Using MACE 0.3.16 with MACE-MPA-0, runs for Ge2N2O (Cmc2_1) at different values of strain along [001] under uniaxial stress are made until the volume per atom comes within 0.01 Å³ of 14.07 Å³. Runs can be done at -1.5, -1, -0.5 and 0 % only.

Starting point 0 % yields 14.16 Å³. Because stretching a crystal usually gives it more volume, a value that is too high means stepping toward −1 %. Result: 14.07 Å³. That is within tolerance, so the search stops here.